What share of Te replaced by As gives GaInTe2 (R-3m) a lattice parameter a of 4.2650 Å, within 0.0060 Å? MACE-MPA-0 calculations in MACE 0.3.16 provide the answer. Calculations are available only at 0, 7.14, 12.5 and 25 %.

The first result, at 25 %, is 4.1982 Å. Too low at the end of the range: the first run leaves only one side to search. Running 7.14 % next gives 4.2880 Å.

A straight line through the last two runs reaches the target at about 11.7 %. The nearest available setting, 12.5 %, gives 4.2689 Å. At 12.5 %, with 4.2689 Å, the target of 4.2650 Å is met after three runs.